The question here is at which biaxial strain in the (0001) plane the density of W3MoSe6S2 (P3m1) reaches 8.763 g/cm³, within 0.020 g/cm³, and we answer it with GFN1-xTB calculations in tblite. Keep in mind, though, that runs are possible at -1.6, -0.8, 0, +0.8 and +1.6 % and nowhere in between.

Our opening run at -1.6 % yields 9.124 g/cm³.

The value so far is too high, and since stretching a crystal usually lowers its density, the next setting to try is 0 %, which gives 8.872 g/cm³.

A straight line through the last two runs reaches the target at about +0.69 %. The nearest setting we can use is +0.8 %, and it gives 8.751 g/cm³.

That is within the tolerance of the target, so the search stops here.